### Searching crystals of space group Fd-3m for a given longitudinal speed of sound

Problem: from 12 crystals of space group Fd-3m, find a crystal with a longitudinal speed of sound of 4.66 km/s (tolerance 0.09 km/s). The longitudinal speed of sound is computed with MACE-MPA-0 in MACE for one candidate at a time.

Earlier calculations have already determined the volume per atom of each candidate. These values are listed here.

| candidate | volume per atom (Å³) |
|---|---|
| KTe2O6 | 16.08 |
| HfNbC2 | 11.91 |
| NiIr | 13.01 |
| Cd2Sb2O7 | 12.87 |
| Co3Se4 | 17.46 |
| RbOs2Se6 | 27.99 |
| Ta2Zn2O7 | 12.54 |
| Cd2As2O7 | 11.22 |
| In3O4 | 14.90 |
| Lu2Si2O7 | 9.89 |
| Cd2Bi2O7 | 14.54 |
| Hf3N4 | 13.12 |

For crystals of space group Fd-3m, earlier results suggest that a larger volume per atom usually comes with a lower longitudinal speed of sound, so the choice follows that trend.

The calculation for Cd2Sb2O7, the first candidate, gives a longitudinal speed of sound of 6.10 km/s. The result is above the target. The next candidate should have a larger volume per atom, and Co3Se4 (volume per atom 17.46 Å³) gives 4.72 km/s. This matches the target of 4.66 km/s within the tolerance. The crystal sought has been found.